# A crystal among crystals of space group Fm-3m with the target maximum zone-centre phonon frequency without LO shift

I went looking among 10 crystals of space group Fm-3m for one with a maximum zone-centre phonon frequency without LO shift of 679.5 cm⁻¹ (tolerance 30.0 cm⁻¹), running GPAW with PBEsol on one candidate after another. Here is the bulk modulus for each candidate, taken from earlier calculations:

| candidate | bulk modulus (GPa) |
|---|---|
| Ba2BiAsO6 | 139.2 |
| K2NbBiO6 | 149.2 |
| Na3Bi | 20.6 |
| Li3Hg | 28.0 |
| K2NbSbO6 | 176.4 |
| Li3Pb | 27.9 |
| K3Bi | 13.5 |
| Li3Bi | 30.2 |
| NbAlPb2O6 | 185.4 |
| Li3Ge | 34.5 |

The choice was guided by earlier results on crystals of space group Fm-3m: those with a higher bulk modulus mostly also have a higher maximum zone-centre phonon frequency without LO shift.

First up was Na3Bi, at 155.4 cm⁻¹. Too low. Next I took Ba2BiAsO6, whose bulk modulus is higher (139.2 GPa), and got 669.2 cm⁻¹. Ba2BiAsO6 comes out at 669.2 cm⁻¹, so the search ended there, after two runs in all.